The question here is which of 12 crystals of space group I4/mmm has a volume per atom of 26.90 Å³ to within 0.70 Å³. We calculate the volume per atom candidate by candidate with SevenNet-l3i5+D3(BJ), using SevenNet. The table below gives the mean atomic mass of each candidate, which is known beforehand.

```
candidate	mean atomic mass (u)
Sc2GaN3	33.6
Ca4Bi2O	84.9
Nb2O5	38.0
Sr4P2O	61.2
Na2La2Si3O10	33.4
Li3Bi	57.4
Zr4HfO10	46.9
Cs2SnI4Br2	116.9
La2TeO2	87.5
Na2La2Sn3O10	49.4
Sc4AlN5	27.7
Sr4As2O	73.8
```

In earlier results for crystals of space group I4/mmm, candidates with a higher mean atomic mass mostly also had a larger volume per atom, so we let the mean atomic mass steer the search. We begin with Sr4P2O, whose volume per atom comes out at 25.92 Å³. The value lies below the target, so we move to Sr4As2O, whose higher mean atomic mass of 73.8 u should help. It gives 27.04 Å³. This is within the tolerance of the target value, so this crystal is the one we were looking for, found after two runs.